Selecting from films with (110) faces a crystal of given electron affinity

Among 9 films with (110) faces, we look for one whose electron affinity comes to 2.08 eV within 0.09 eV, calculating the electron affinity with PBE0@PBE in GPAW 26.7.0 for one candidate after another. The crystal structures used here had been relaxed beforehand with PBEsol.

For each of the candidates, the band gap has been determined in previous calculations. The values are as follows.

| candidate | crystal structure | film | band gap (eV) |
|---|---|---|---|
| BaZnF4(110) | Cmc2_1 | 8.0 Å | 7.74 |
| AlN(110) | rock salt | 17.2 Å | 3.19 |
| ZnSe(110) | zinc blende | 6.0 Å | 3.62 |
| Si2Ge(110) | C2/m | 11.1 Å, H-capped | 2.43 |
| SiC(110) | zinc blende | 6.2 Å, H-capped | 4.08 |
| AlP(110) | zinc blende | 9.7 Å | 2.30 |
| Pb3SeS2(110) | I4/mmm | 11.9 Å | 2.17 |
| In2SbP(110) | – | 8 Å, Sb at the surface | 1.74 |
| BaCdTe2(110) | – | 10 Å, Cd at the surface | 1.57 |

Earlier results for films with (110) faces show that those with a larger band gap mostly have a smaller electron affinity. This guides the choice among the candidates.

For the first candidate, Pb3SeS2(110), the electron affinity is found to be 2.82 eV.

Since the result exceeds the target, we turn to a larger band gap and take AlN(110), with 3.19 eV, which gives 2.69 eV.

Being too high, this points towards a larger band gap. The candidate SiC(110), with a band gap of 4.08 eV, gives 2.07 eV.

With this value inside the tolerance, the crystal in question has been found.